## Adjusting the share of Ru replaced by Al to reach a target density in ScRu (CsCl type)

The task was to determine the share of Ru replaced by Al that brings the density of ScRu (CsCl type) to 5.3 g/cm³ within 0.2 g/cm³. I used PBEsol in Quantum ESPRESSO 7.5 for this. Please keep in mind that the runs are restricted to 0, 25, 50, 75 and 100 %.

The calculation at 0 %, the first of the series, gave 7.6 g/cm³. With the extreme setting of the first run giving too high a result, every remaining candidate lay on a single side of it. Of these, 25 % was tried next, and the calculation returned 6.4 g/cm³.

A linear estimate based on the last two runs gives about 48 %, so I took the nearest available setting, 50 %. It gave 5.3 g/cm³. With this result the target is met within the tolerance, after three runs.